**Matching a target density of states near the Fermi level within crystals that contain tantalum**

Among 12 crystals that contain tantalum, we look for one with a density of states near the Fermi level of 0.39 states/eV per atom within 0.01 states/eV per atom, calculating candidates one at a time with rev-vdW-DF2 in VASP. Structural relaxation was carried out beforehand with PBE. Known values of mean atomic mass for the candidates are given below.

| candidate | structure | mean atomic mass (u) |
|---|---|---|
| TaMoN2 | R-3m | 76.23 |
| ScTaN2 | P6_3/mmc | 63.48 |
| Zr3Ta3Pb4 | Amm2 | 164.53 |
| TaGa3 | I4/mmm | 97.53 |
| ZrTaCN | P3m1 | 74.55 |
| TiTaNbC3 | Imm2 | 59.63 |
| TaNiSi2 | Pmn2_1 | 73.95 |
| ZrHfTa2Si4 | Pmm2 | 92.99 |
| TaVRe2 | P2/m | 151.08 |
| Ta2NbSi6 | C222 | 69.26 |
| TaPd3 | I4/mmm | 125.05 |
| TiTa2C3 | P-3m1 | 74.30 |

Earlier results for crystals that contain tantalum show that those with a higher mean atomic mass mostly have a higher density of states near the Fermi level, which guides the choice. The first candidate, ScTaN2, gives 0.02 states/eV per atom. A higher mean atomic mass should raise the result, so TaPd3 (125.05 u) is calculated next, giving 0.38 states/eV per atom. The search therefore ends here, with this crystal as the one sought.